**Screening crystals that contain sulfur for a wanted bulk modulus**

Goal: find, among 11 crystals that contain sulfur, a crystal whose bulk modulus is 61 GPa give or take 1 GPa. Method: rVV10, code: VASP, one crystal per run.

The following table collects the volume per atom of the candidates from earlier calculations.

| candidate | volume per atom (Å³) |
|---|---|
| Ge4SeS3 (R3m) | 22.68 |
| ZrPdS4 (P2/m) | 20.91 |
| Si4Se7S (P3m1) | 21.95 |
| WS2 (P6_3/mmc) | 18.63 |
| WMoSe2S2 (P3m1) | 19.96 |
| Si2SeS3 (P-3m1) | 19.61 |
| Hf2SeS3 (Cm) | 23.53 |
| CdSnS2 (P4/mmm) | 23.29 |
| GeSnS2 (Pmn2_1) | 24.03 |
| Ge4Se3S (R3m) | 24.07 |
| Ge4TeSe2S (Pm) | 25.80 |

Earlier results for crystals that contain sulfur show that those with a larger volume per atom mostly have a lower bulk modulus. We use this to guide the choice among the candidates.

First up is Si4Se7S, with a result of 40 GPa. Since we fell short, we look for a smaller volume per atom. WS2, at 18.63 Å³, gives 61 GPa. This is close enough to the target of 61 GPa, and the search ends with this crystal after two runs.